This search seeks the biaxial strain in the (010) plane for which the maximum zone-centre phonon frequency without LO shift of CaSO4 (Cmcm) equals 1117.64 cm⁻¹ within 3.00 cm⁻¹. All runs are PBEsol calculations in VASP. Only the settings -4.5, -3, -1.5 and 0 % are available for calculation.

Run 1 is at 0 % and gives 1102.50 cm⁻¹. A value that is too low at the end of the range leaves only one direction open. This was the case for the first run. The next run used -1.5 %. The calculation gave 1113.06 cm⁻¹. The last step moved toward the target without reaching it. Going further, the run at -3 % gives 1125.80 cm⁻¹. The results for -3 % and -1.5 % lie on either side of the target of 1117.64 cm⁻¹. These two settings are neighbours in the available set. Both results miss the tolerance. The nearer one belongs to -1.5 % and equals 1113.06 cm⁻¹. The target would be reached at about -2.0 % on a straight line between them.